A search over sheets that contain phosphorus for a given ionisation energy

Which of these 11 sheets that contain phosphorus has an ionisation energy of 5.51 eV, within 0.06 eV? To find out, I calculate the ionisation energy for one candidate at a time with r2SCAN in VASP 6.6.1. The crystal structures were relaxed beforehand with a different method, PBEsol.

We already have the band gap of each candidate from earlier calculations. I have listed them here:

\begin{tabular}{lr}
\hline
candidate & band gap (eV) \\
\hline
AlBP2 & 1.91 \\
AsP & 0.78 \\
CrPS4 & 1.26 \\
P2Se3 & 2.06 \\
CdSnP2S6 & 2.08 \\
Sb2PICl2 & 1.20 \\
P2O3 & 4.44 \\
BP & 1.10 \\
Bi2PICl2 & 1.50 \\
MnPS3 & 0.36 \\
SbP & 0.40 \\
\hline
\end{tabular}

Earlier results for sheets that contain phosphorus show that those with a larger band gap mostly have a higher ionisation energy, so I used that to guide the choice. I started with P2O3, which gave 6.64 eV. Since the result is above the target, I moved to a smaller band gap and took CdSnP2S6 (2.08 eV), which gave 5.73 eV. From the two latest results, a straight line suggests a band gap of roughly 1.51 eV. Among the remaining candidates, Bi2PICl2 is closest with 1.50 eV. Its result was 5.22 eV. A straight line through the last two results puts the target at a band gap of about 1.83 eV. Of the candidates left, AlBP2 comes nearest, at 1.91 eV, and it gave 5.43 eV. A linear estimate from the last two results points to a band gap of about 2.07 eV. I took P2Se3, the nearest of those left with 2.06 eV, and got 5.62 eV. The short version is that the search found nothing. Its guiding rule and the values we have so far point to a band gap between 1.91 eV and 2.06 eV for the crystal we are after. Among the candidates still untried, none has a value in that interval. Of everything we computed, AlBP2 was nearest, at 5.43 eV.